Finding a given minimum direct gap among crystals of space group R3c

The minimum direct gap of 10 crystals of space group R3c is calculated one by one with r2SCAN (GPAW 26.7.0) until one reaches 4.29 eV within 0.20 eV. Input structures: relaxed with PBEsol. Candidates with their known mean atomic mass:

| candidate | mean atomic mass (u) |
|---|---|
| YInO3 | 50 |
| AlGaO3 | 29 |
| AlBiO3 | 57 |
| Au3SbS3 | 116 |
| Ag3SbS3 | 77 |
| Au3AsS3 | 109 |
| LiTaO3 | 47 |
| ScAlO3 | 24 |
| GaInO3 | 47 |
| YScO3 | 36 |

The choice of candidates relies on earlier results for crystals of space group R3c, in which a higher mean atomic mass has mostly come with a smaller minimum direct gap.

1. The first candidate, YInO3, gives 3.39 eV.
2. Below target, so lower mean atomic mass next: AlGaO3, mean atomic mass 29 u, gives 4.78 eV.
3. From the last two results, linearly, target at mean atomic mass ≈ 36 u. YScO3 comes closest with 36 u and gives 5.21 eV.
4. Against the heuristic: YScO3 is further from the target. Mean atomic mass is not all that counts. Continuing. To lower the result, the next candidate has a higher mean atomic mass: LiTaO3 at 47 u, yielding 4.27 eV.

That meets the target of 4.29 eV, so this crystal is the one looked for. Stopped after four runs.